We search 11 crystals with the wurtzite structure for one whose band gap equals 3.48 eV within 0.20 eV. Each candidate requires a calculation with PBE, carried out in Elk. The calculations use structures that had previously been relaxed with PBEsol. The table below lists the candidates together with their mean atomic mass, which is already known.

```
candidate	mean atomic mass (u)
HgSe	139.8
TiS	40.0
ZnO	40.7
InN	64.4
BAs	42.9
MgS	28.2
TaAs	127.9
BP	20.9
LiF	13.0
SnC	65.4
BN	12.4
```

Earlier results for crystals with the wurtzite structure show that those with a higher mean atomic mass mostly have a smaller band gap. This guides the choice of the next candidate.

Starting with BAs, the band gap is found to be 1.13 eV. The value is below the target, which points to a lower mean atomic mass. Accordingly, BN (mean atomic mass 12.4 u) is calculated and gives 5.19 eV. From the last two results, a linear estimate places the target near a mean atomic mass of 25.2 u. MgS, with 28.2 u, is the nearest candidate left and gives 3.47 eV. This crystal is therefore the one that was sought, and the search ends here.